The question was at which pressure the lattice parameter c of MgCdNF (P3m1) reached 5.616 Å, within 0.006 Å. We answered it with LDA calculations in CP2K. Runs were possible only at 0, 1.5, 3 and 6 GPa.

First we tried 0 GPa. That gave 5.677 Å.
Pressure usually shortens the lattice parameters. The value so far was too high, so this fixed the side to search. We ran 3 GPa and obtained 5.613 Å.
The result was close enough to the target of 5.616 Å. The search ended after two runs.
Interpolating between the runs, exactly 5.616 Å would have been reached at about 2.86 GPa.